The minimum direct gap of AlN (wurtzite) is to be brought to 4.29 eV, within 0.03 eV, by choosing the biaxial strain in the (0001) plane. Each run is a PBE+D4 calculation in CP2K. Calculations can only be run at the following settings: -1.5, -0.75, 0, +0.75 and +1.5 %.

Starting at +0.75 %, the calculation gives 4.14 eV.
Too low, but the direction cannot be judged from one point. A second run at +1.5 % gives 3.98 eV.
A straight line through the two latest results meets the target near +0.05 %, so the next run is at 0 %: 4.29 eV.
This is within the tolerance of the target, so the search ends here.